The aim is to find the biaxial strain in the (0001) plane at which GeSiC2 (R3m) has a band gap of 0.45 eV, within 0.01 eV. The band gap is calculated with PBE in VASP. For this search, runs are limited to 0, +0.8, +1.6 and +2.4 %.

A first calculation at 0 % gives 0.35 eV. Because the starting setting lies at the edge of the range and its result is too low, the remaining settings all lie on one side. Of these, +1.6 % is run next and yields 0.55 eV. A straight line through the two latest results gives about +0.80 %. The nearest setting that can be used is +0.8 %. It gives 0.45 eV. This is within the tolerance of the target, and the search stops after three runs.